We search for the share of O replaced by P that brings the gap between filled and empty levels of SrSnO3 (Imma) to 3.5 eV within 0.2 eV, using HSEsol in the unnamed plane-wave code. The structures are relaxed with r2SCAN first and then used as they are. The setup permits calculations at 0, 2.78, 4.17 and 16.67 % and at no other settings.

The search begins at 16.67 %, which gives 0.2 eV. The first run takes the outermost setting and undershoots the target. With settings available on one side only, 4.17 % comes next and produces 1.4 eV. The direction is right and the step too small. A run further on, at 0 %, yields 3.4 eV. This is close enough to 3.5 eV to meet the tolerance, so no further runs follow.